The question addressed here is which of 12 crystals that contain calcium reaches a formation energy of −2.360 eV/atom, with a tolerance of 0.100 eV/atom. It is answered by calculating the formation energy with PBEsol in GPAW, candidate by candidate.

The mean atomic mass of each candidate is already known and is listed below.

<table>
<tr><th>candidate</th><th>structure</th><th>mean atomic mass (u)</th></tr>
<tr><td>CaGa2</td><td>P6_3/mmc</td><td>59.8</td></tr>
<tr><td>CaAsO3</td><td>Fm-3m</td><td>32.6</td></tr>
<tr><td>Ca2GeO4</td><td>P6_3mc</td><td>31.0</td></tr>
<tr><td>BaSrCa2Sn2</td><td>Pmn2_1</td><td>90.4</td></tr>
<tr><td>SrCaTi2O6</td><td>Pmm2</td><td>31.9</td></tr>
<tr><td>SrCaZr2O6</td><td>Imm2</td><td>40.6</td></tr>
<tr><td>CaTi2S4</td><td>I4_1/amd</td><td>37.7</td></tr>
<tr><td>CaAlPbBiO6</td><td>F-43m</td><td>57.9</td></tr>
<tr><td>Ca8Bi3SbO2</td><td>Amm2</td><td>78.7</td></tr>
<tr><td>BaCaO2</td><td>P-6m2</td><td>52.4</td></tr>
<tr><td>Sr2Ca2SiGe</td><td>Pmn2_1</td><td>59.4</td></tr>
<tr><td>Ca3Zr3Sn2C2</td><td>P-4m2</td><td>65.5</td></tr>
</table>

Earlier results for crystals that contain calcium show that those with a higher mean atomic mass mostly have a higher formation energy. This trend guides the choice of the next candidate.

The initial calculation, for CaGa2, returns −0.545 eV/atom. Too high, so Ca2GeO4 is tried next, with a lower mean atomic mass of 31.0 u. Its result is −2.314 eV/atom. The deviation from the target is within the tolerance, which identifies this crystal as the one sought.